The biaxial strain in the (0001) plane at which the volume per atom of AlGa2As3 (P3m1) reaches 22.483 Å³, within 0.040 Å³, was determined from PBEsol calculations performed with GPAW. No runs are possible at settings other than -2.25, -1.5, -0.75 and 0 %.

The search was started at 0 %, where 23.002 Å³ was found. The value obtained so far was too high. Since stretching a crystal usually gives it more volume, the search moved to -0.75 %, which gave 22.746 Å³. A straight line through the last two runs reaches the target at about -1.52 %. The nearest available setting, -1.5 %, gave 22.493 Å³. This result agrees with the target within the tolerance, so that no further runs were required.